Using MACE-MPA-0+D3(BJ) in MACE, we will calculate the maximum zone-centre phonon frequency without LO shift of 11 crystals of two elements one by one until we find one at 275 cm⁻¹, allowing a deviation of 20 cm⁻¹.

Earlier calculations give the mean nearest-neighbour distance of each candidate, listed in the table below.

| candidate | mean nearest-neighbour distance (Å) |
|---|---|
| ZnS (zinc blende) | 2.330 |
| BAs (zinc blende) | 2.066 |
| CdS (zinc blende) | 2.543 |
| CuI (wurtzite) | 2.583 |
| BeCl2 (Ibam) | 2.027 |
| InAs (zinc blende) | 2.653 |
| AlAs (zinc blende) | 2.454 |
| BeF2 (P3_121) | 1.561 |
| GaAs (zinc blende) | 2.457 |
| HgSe (zinc blende) | 2.683 |
| GaN (wurtzite) | 1.948 |

For crystals of two elements, earlier results show a common pattern: when the mean nearest-neighbour distance is larger, the maximum zone-centre phonon frequency without LO shift is mostly lower. Let's use that to pick candidates.

Starting with BAs, the calculation yields 546 cm⁻¹.

The value lies above the target. A crystal with a larger mean nearest-neighbour distance is therefore next: GaAs, whose mean nearest-neighbour distance is 2.457 Å. It gives 259 cm⁻¹.

This crystal matches the target, which ends the search after two runs.